For TiO2 (P3_221), we look for the biaxial strain in the (0001) plane that brings the volume per atom to 19.60 Å³, allowing a tolerance of 0.02 Å³. Each run is a calculation with PBEsol in VASP 6.6.1. It is worth stating the constraint explicitly: the only settings available for runs are -0.8, 0, +0.8 and +1.6 %.

Starting at 0 %, we find 19.70 Å³. The value so far is too high. Since stretching a crystal usually gives it more volume, the next setting should lie on the side this indicates, and so we take -0.8 %, which gives 19.59 Å³. That lies within the tolerance of the target, so the search ends here. If we interpolate between the runs, the value of exactly 19.60 Å³ falls near -0.727 %.